Which of these 12 crystals of space group C2/m has a mean nearest-neighbour distance of 2.343 Å, within 0.040 Å? We find out by running PBEsol in SIESTA on one candidate at a time. We start with what we have, the mean atomic mass of every candidate:

\begin{tabular}{lr}
\hline
candidate & mean atomic mass (u) \\
\hline
Ge3SnTe2Se2 & 94 \\
Sc2Sn2O7 & 40 \\
Sc2Ge2O7 & 32 \\
Na4PdPtAs4 & 69 \\
ZrO2 & 41 \\
W3MoSi8 & 73 \\
MgZn2O3 & 34 \\
Mg2Al5 & 26 \\
Sc2Si2O7 & 23 \\
KCu3S2 & 49 \\
Na2LaYO4 & 42 \\
MgSiO3 & 20 \\
\hline
\end{tabular}

We lean on a trend from earlier results. In crystals of space group C2/m, the ones with a higher mean atomic mass mostly show a larger mean nearest-neighbour distance, and that tells us where to look.

We try Ge3SnTe2Se2 first and find 2.868 Å. Since we're above the target, we try Na4PdPtAs4, with its lower mean atomic mass of 69 u. It gives 2.739 Å. Too high. We move to a lower mean atomic mass and take KCu3S2, whose mean atomic mass is 49 u. It gives 2.418 Å. If we draw a straight line through the last two points, the target sits near a mean atomic mass of 44 u. The closest remaining candidate is Na2LaYO4, at 42 u, and it gives 2.351 Å. That matches what we want, so this crystal is our answer.